Using MACE-MPA-0 in MACE 0.3.16, we look for the biaxial strain in the (001) plane that brings the volume per atom of TiTaO4 (I-4m2) to 12.539 Å³, within 0.008 Å³. The answer has to come from a fixed set of settings, because runs are possible only at -0.8, 0, +0.8 and +1.6 %.

At +0.8 %, our first run yields 12.599 Å³. The value so far is too high. Since stretching a crystal usually gives it more volume, we move to -0.8 %, which gives 12.507 Å³.

We fit a straight line to the last two runs and read off about -0.24 %. The run at 0 %, nearest to that, gives 12.541 Å³. With this value inside the tolerance, the search is complete after three runs.